### Looking through crystals of space group I-42d that contain phosphorus for a given mean nearest-neighbour distance

Goal: a mean nearest-neighbour distance of 2.2873 Å, within 0.0100 Å, among 12 crystals of space group I-42d that contain phosphorus. The mean nearest-neighbour distance comes from r2SCAN calculations in the unnamed plane-wave code, one candidate at a time.

Here is the mean atomic mass of each candidate, known beforehand.

```
candidate	mean atomic mass (u)
GeSnP2	63
MgGeP2	40
CdPbP2	95
RbPH2O4	23
CaSiP2	33
CdSiP2	51
ZnSiP2	39
CdGeP2	62
CdSnP2	73
In2AsP	84
SiSnP2	52
SiPbP2	74
```

For crystals of space group I-42d that contain phosphorus, earlier results suggest that a higher mean atomic mass mostly goes with a larger mean nearest-neighbour distance, and the choice of candidates follows this.

In2AsP is calculated first and gives 2.5828 Å.

The result is above the target. I turn to a crystal with a lower mean atomic mass, CdGeP2 (62 u), which gives 2.3938 Å.

A straight line through the last two results puts the target at a mean atomic mass of about 50 u. Of those left, CdSiP2 comes nearest (51 u). It gives 2.3338 Å.

The last two results, on a straight line, call for a mean atomic mass near 42 u. MgGeP2 comes closest with 40 u and gives 2.3845 Å.

The result for MgGeP2 goes against the guide, so mean atomic mass cannot be the only factor. The search continues from here. Since the value is too high, a lower mean atomic mass is needed. ZnSiP2 has 39 u and gives 2.2825 Å.

That matches the target of 2.2873 Å, and the search stops after five runs.